### Share of P replaced by C and the Young's modulus of MoP (WC type)

At which share of P replaced by C does the Young's modulus of MoP (WC type) reach 457 GPa, within 10 GPa? Calculations with r2SCAN in VASP answer this. The calculations can be done at 0, 33.3, 66.7 and 100 % only.

First, a run at 33.3 %. It gives 365 GPa. The result falls short of the target. We need a second point to find the direction. At 100 % we get 615 GPa. A straight line through the last two runs reaches the target at about 58 %. The nearest available setting is 66.7 %. It gives 457 GPa. This is within the tolerance, and the search ends.